### BaSrSeO (P4/mmm): volume per atom against pressure

At what pressure does the volume per atom of BaSrSeO (P4/mmm) equal 26.3 Å³ to within 0.1 Å³? This is determined by MS2 calculations in VASP. Calculations are available only at the following settings: 0, 2, 4 and 6 GPa.

The search begins at 0 GPa, where the value obtained is 27.2 Å³. The setting 4 GPa is chosen next, since the value so far is too high and pressure lowers the volume per atom. The calculation at 4 GPa gives 25.4 Å³.

A straight line through the two most recent runs puts the target at roughly 2.0 GPa. The next run uses 2 GPa, the closest possible setting, and yields 26.3 Å³. With this result the target of 26.3 Å³ is reached within the tolerance, and the search stops.